The task is to find the biaxial strain in the (11-20) plane at which Zr2Al3C4 (P6_3/mmc) has a strain normal to the plane of 0.5 %, within 0.1 %. Calculations with PBE, run in VASP 6.6.1, provide the answer. The available runs cover -2, -1, +1 and +2 % and nothing in between.

The first run, at -2 %, gives 1.1 %. The value so far is too high. Since a crystal that is stretched in a plane usually gets thinner across it, the next setting to try is +1 %, which gives -0.5 %. Drawing a straight line through the last two points puts the target near -0.9 %. The closest setting we can use is -1 %, and it yields 0.5 %. The value meets the target of 0.5 % within the tolerance. The search is complete after three runs.